Screening crystals of space group C2/m by mean nearest-neighbour distance

Calculations with PET-MAD-S 1.6 in UPET are used, one candidate at a time, to find which of 15 crystals of space group C2/m reaches a mean nearest-neighbour distance of 2.447 Å, allowing 0.030 Å.

Already known for all of them, the mean atomic mass is shown in the following table.

```
candidate   mean atomic mass (u)
KAg3Se2                       87
NbP2                          52
Co3Pd2PtO6                    57
Ta3Al2C5                      66
GeSnTe2                      112
Mg3SbAs                       54
Hf5TiC6                       84
AlRh                          65
HfMo3N4                       65
Pt3Te2Se4                    128
CuAu3Sn4                     141
In3Cu2                        94
Sr4ScNbSe8                    80
Hf2TiWO8                      60
ZnCd2C3N6                     34
```

Within crystals of space group C2/m, previous results suggest that a higher mean atomic mass usually comes with a larger mean nearest-neighbour distance, so the mean atomic mass serves as a guide. The calculation for Mg3SbAs, the first candidate, yields a mean nearest-neighbour distance of 2.721 Å. To bring the result down, a crystal with a lower mean atomic mass is needed, and ZnCd2C3N6, with a mean atomic mass of 34 u, gives 1.495 Å. A linear estimate through the previous two points places the target at a mean atomic mass near 50 u. Of the untried candidates, NbP2 with 52 u lies closest and comes out at 2.455 Å. This meets the target of 2.447 Å within the tolerance, so this crystal is the match, after three runs.